## Determination of the biaxial strain in the (001) plane at which La3Si2N3O4 (Immm) attains a target volume per atom

The question addressed was at which biaxial strain in the (001) plane the volume per atom of La3Si2N3O4 (Immm) attains 11.89 Å³, within 0.01 Å³. It was answered by vdW-DF-cx calculations performed with SIESTA 5.4.2. For this search, computations are limited to the settings 0, +0.75, +1.5 and +2.25 %.

Initially, +2.25 % was used, and 11.98 Å³ was obtained.

So far the result is too high. It is known that stretching a crystal usually gives it more volume. Accordingly, +0.75 % is chosen as the next setting, and 11.89 Å³ is obtained.

The tolerance is met, and the search is concluded with two runs in total.